We vary the pressure for CoPd (R-3m). The goal is a lattice parameter c of 12.54 Å, within 0.01 Å. The calculations use PBEsol in VASP. The runs are limited to 0, 3, 6, 9 and 12 GPa.

The first setting tried is 0 GPa. It yields 12.68 Å.

The last result was too high. The next step follows from the fact that pressure usually shortens the lattice parameters. We therefore try 3 GPa. The run gives 12.62 Å.

A linear estimate from the last two runs points to about 7.0 GPa. We take the nearest setting, 6 GPa. The result is 12.57 Å.

The last two runs give a linear estimate of about 7.8 GPa. The nearest available setting is 9 GPa. There we get 12.52 Å.

The search ends without a match. The results for 6 GPa and 9 GPa lie on either side of 12.54 Å. Both miss the tolerance. We report 9 GPa, with 12.52 Å, as the closest. Between the two results, a straight line reaches 12.54 Å at about 7.8 GPa.